**Finding the biaxial strain in the (100) plane that gives CdSiAs2 (I-42d) a target volume per atom**

The question here is at which biaxial strain in the (100) plane the volume per atom of CdSiAs2 (I-42d) reaches 23.826 Å³, within 0.040 Å³. We answer it with HISS calculations in the unnamed plane-wave code. Only the following settings are available for runs: -1, 0, +1 and +2 %.

At 0 %, the first calculation comes out at 23.585 Å³. We know that stretching a crystal usually gives it more volume. With the current value too low, the workflow steps to +2 % and obtains 24.066 Å³.

Drawing a straight line through the last two points puts the target near +1.0 %. We run at +1 %, the closest setting we can use, and get 23.829 Å³. This is within the tolerance of the target, so the search stops here.

The runs described above are collected below in the order they were made.

```
strain (%)  volume per atom (Å³)
0                         23.585
2                         24.066
1                         23.829
```